Among 12 crystals that contain fluorine, one with a minimum direct gap of 6.447 eV within 0.200 eV is sought. HSE06 calculations in VASP, one candidate at a time. Geometries come from a relaxation with PBE.

Candidates and their known mean atomic mass:

```
candidate         mean atomic mass (u)
MgZn3F8 (Immm)                   31.04
BaGeF6 (R-3m)                    40.49
ScF3 (ReO3 type)                 25.49
CsBe2BO3F2 (R32)                 27.53
Na2YAuF6 (Fm-3m)                 44.58
Rb3TiF7 (P4/mbm)                 39.75
K2NiF6 (Fm-3m)                   27.88
AlF3 (R-3c)                      20.99
SrMgF4 (P4/mmm)                  31.32
Cs2PtF6 (P-3m1)                  63.88
Rb2SnF6 (P-3m1)                  44.85
Li2SnF6 (P-31m)                  27.40
```

In earlier results for crystals that contain fluorine, mean atomic masses and minimum direct gaps mostly move in opposite directions: a higher mean atomic mass usually means a smaller minimum direct gap. This guides the choice. For AlF3, the first candidate, minimum direct gap is 9.940 eV. Above the target, so a higher mean atomic mass is tried next. BaGeF6, at 40.49 u, gives 7.935 eV. The result is too high, which points to a higher mean atomic mass. The next candidate is therefore Rb2SnF6, with a mean atomic mass of 44.85 u, and it gives 7.572 eV. The value is above the target, so the next candidate has a higher mean atomic mass. This is Cs2PtF6 (63.88 u), which gives 4.810 eV. After four runs, the search stops without a result. Its rule and the values found so far call for a mean atomic mass between 44.85 u and 63.88 u, and no candidate left to try lies in that range. The closest value, 7.572 eV, belongs to Rb2SnF6.